## Exercise: a search through films with (001) faces for a chosen electron affinity

We have 14 films with (001) faces and want the one with an electron affinity of 1.8 eV, allowing 0.2 eV. The electron affinity is calculated with PBEsol in GPAW 26.7.0 for one candidate at a time.

The following table shows the band gap for all candidates, known from earlier calculations.

```json
[
  {"candidate": "NaClO4(001)", "crystal structure": "Cmcm", "film": "3.6 Å", "band gap (eV)": 5.58},
  {"candidate": "InI(001)", "crystal structure": "Cmcm", "film": "11.7 Å", "band gap (eV)": 1.43},
  {"candidate": "Sn2PbSe3(001)", "crystal structure": "–", "film": "9 Å, Sn at the surface", "band gap (eV)": 0.23},
  {"candidate": "PbSe(001)", "crystal structure": "rock salt", "film": "15.2 Å", "band gap (eV)": 0.54},
  {"candidate": "LiSbS2(001)", "crystal structure": "C2/c", "film": "8.2 Å", "band gap (eV)": 0.45},
  {"candidate": "Na3SbSe4(001)", "crystal structure": "I-43m", "film": "11.1 Å", "band gap (eV)": 1.22},
  {"candidate": "Mg2ZnO3(001)", "crystal structure": "I4/mmm", "film": "6.3 Å", "band gap (eV)": 2.14},
  {"candidate": "GeSnO4(001)", "crystal structure": "P2_1/c", "film": "4.9 Å", "band gap (eV)": 1.08},
  {"candidate": "SiGe(001)", "crystal structure": "C2/m", "film": "13.4 Å, H-capped", "band gap (eV)": 0.87},
  {"candidate": "RbBSe3(001)", "crystal structure": "P2_1/c", "film": "8.9 Å", "band gap (eV)": 1.63},
  {"candidate": "Ti2SeO3(001)", "crystal structure": "–", "film": "9 Å, Se at the surface", "band gap (eV)": 1.64},
  {"candidate": "ZrTiO4(001)", "crystal structure": "C2/m", "film": "14.4 Å", "band gap (eV)": 2.62},
  {"candidate": "CsSbO2(001)", "crystal structure": "C2/c", "film": "4.7 Å", "band gap (eV)": 2.48},
  {"candidate": "GeO2(001)", "crystal structure": "rutile", "film": "11.6 Å", "band gap (eV)": 0.65}
]
```

We pick candidates with one trend in mind. In earlier results for films with (001) faces, a larger band gap mostly came with a smaller electron affinity.

For GeSnO4(001), our first candidate, the calculation gives 6.3 eV.

Too high. Next is NaClO4(001), whose band gap is larger, at 5.58 eV. Its result is 1.8 eV.

We have found it: NaClO4(001), with 1.8 eV, after two runs.